Among 12 crystals of space group I4mm, which one has a mean nearest-neighbour distance of 1.90 Å? The tolerance is 0.03 Å. Candidates are calculated one after another with PBEsol in Quantum ESPRESSO. For every candidate, the mean atomic mass is known in advance. It is listed below.

```
candidate,mean atomic mass (u)
TaVS5,56.0
Mg2HfTiO6,37.1
Ca4SbPO,47.0
CaRuPbO4,58.9
TaSbO5,54.7
AlCuAg,66.1
SnPbSeO2,87.4
Ta2WMo2,147.5
ZrTi3NbN5,39.8
SrAuSi3,73.8
SnPbSO2,78.0
SnPbTeO2,97.1
```

Among crystals of space group I4mm, a higher mean atomic mass mostly goes with a larger mean nearest-neighbour distance. The search uses this rule to choose the next candidate.

We start with CaRuPbO4. The calculation gives 2.07 Å. The target is lower than this result. A candidate with a lower mean atomic mass is therefore chosen. ZrTi3NbN5, at 39.8 u, gives 2.10 Å. Contrary to expectation, ZrTi3NbN5 moved the result away from the target. The mean atomic mass is only a rough guide. To bring the value down, the search moved to a lower mean atomic mass: Mg2HfTiO6, with 37.1 u, gave 1.92 Å. This crystal fulfils the target of 1.90 Å. The search is complete.